# Screening films that contain tellurium for a set value of electron affinity

Candidates from a set of 8 films that contain tellurium are calculated in turn, with PBEsol+D3 in SIESTA 5.4.2, until one has an electron affinity within 0.06 eV of 4.42 eV.

Earlier calculations provide the following band gap for the candidates.

| candidate | crystal structure | film | band gap (eV) |
|---|---|---|---|
| Zn2TeSe(10-10) | – | 7 Å, Se at the surface | 2.1 |
| Hg5TeSe4(100) | I-4m2 | 8.8 Å | 0.8 |
| ZnHg2Te3(010) | Imm2 | 20.6 Å | 0.6 |
| ZnTe(10-10) | – | 7 Å, Te at the surface | 1.9 |
| CdTe(11-20) | wurtzite | 4.6 Å | 2.6 |
| HgCdTe2(100) | Pmn2_1 | 9.2 Å | 1.5 |
| HgTe(10-10) | wurtzite | 8.0 Å | 1.1 |
| Zn3Te2Se(11-20) | P3m1 | 4.3 Å | 2.7 |

Among films that contain tellurium, a larger band gap has mostly gone with a smaller electron affinity in earlier results. The choice of candidates follows this. The search starts with HgCdTe2(100), which gives 3.65 eV. The value lies below the target. Next comes ZnHg2Te3(010), which has a smaller band gap, namely 0.6 eV, and gives 4.40 eV. The target was 4.42 eV. This crystal meets it within the tolerance, so the search stops here.